We want to know at which biaxial strain in its plane the band gap of MoS2 (single layer) reaches 1.481 eV, within 0.030 eV. We answer this with r2SCAN calculations in GPAW. Runs are available at -1.6, -0.8, 0, +0.8 and +1.6 % and at no other settings.

At 0 %, the starting point, the calculation yields 1.667 eV. The result is higher than wanted. Which way to move is not yet known from one run, so the next calculation is at +0.8 %. It gives 1.475 eV. This is within the tolerance, so the search is complete. By interpolation, the setting for exactly 1.481 eV lies at about +0.775 %.